Among 15 crystals that contain lithium, the aim was to find one whose density is 8.16 g/cm³, give or take 0.30 g/cm³. Each candidate was calculated in turn with PBEsol, using VASP. Here are the candidates with their mean atomic mass, which we already know:

| candidate | structure | mean atomic mass (u) |
|---|---|---|
| CaLi2 | cubic Laves | 17.99 |
| LiGePO4 | I-4 | 24.93 |
| Li6Tl5Cd | P3m1 | 98.00 |
| KLiTa2S6 | Cmmm | 60.03 |
| LiInAsCl | R3m | 58.03 |
| LiMg2 | P-62m | 18.52 |
| LiAu2 | Cmmm | 133.63 |
| LiMnF3 | P2_13 | 23.77 |
| NaLiS2 | P-3m1 | 23.51 |
| Li3InCo2O6 | C2/m | 29.12 |
| Li4SeS | P4/mmm | 23.13 |
| Li2SnS2O | P1 | 35.45 |
| Li3P | P6_3/mmc | 12.95 |
| SrLi3 | Cu3Au type | 27.11 |
| LiNbO3 | P2_1/c | 29.57 |

I chose candidates with one trend in mind: in earlier results for crystals that contain lithium, those with a higher mean atomic mass tend to have a higher density.

I started with CaLi2, which came out at 1.10 g/cm³. Being below the target, this pointed towards a higher mean atomic mass, so I took Li6Tl5Cd next, with a mean atomic mass of 98.00 u, and got 8.06 g/cm³. This crystal fits the target, so no further candidates needed checking.